Calculations with PBEsol, performed in the unnamed code for one candidate at a time, are used to find which of 11 crystals that contain antimony has an effective electron mass of 0.13 mₑ to within 0.03 mₑ.

The table below lists the band gap of the candidates, taken from earlier calculations.

\begin{tabular}{lrr}
\hline
candidate & structure & band gap (eV) \\
\hline
Li9Sb2As & Immm & 0.76 \\
ZnSiSb2 & I-42d & 0.52 \\
Na2BiSbO4 & C2 & 1.03 \\
Ag2BiSbO4 & C2 & 0.82 \\
LiScRhSb & F-43m & 0.95 \\
CdSbO3 & R3 & 1.26 \\
Zn2Si2SbAs3 & C2 & 0.62 \\
Cd2BiSbO6 & R3 & 1.66 \\
LiYRhSb & F-43m & 0.84 \\
Ga6SbAsP4 & C222 & 0.73 \\
LiLuRhSb & F-43m & 0.70 \\
\hline
\end{tabular}

Earlier results for crystals that contain antimony show that those with a larger band gap mostly have a larger effective electron mass. This guides the choice of candidates.

The search begins with Cd2BiSbO6, which gives 0.87 mₑ. Since the result is too high, the search moves to a smaller band gap. The candidate Na2BiSbO4, whose band gap is 1.03 eV, gives 0.38 mₑ. A linear estimate from the two latest results gives a band gap of approximately 0.71 eV. Of the candidates not yet calculated, LiLuRhSb lies nearest at 0.70 eV, and it yields 0.35 mₑ. The value is above the target. A smaller band gap is therefore sought, and ZnSiSb2 (0.52 eV) is calculated next, giving 0.15 mₑ. This result matches the target within the tolerance, so the crystal is the one being looked for. The search required four runs.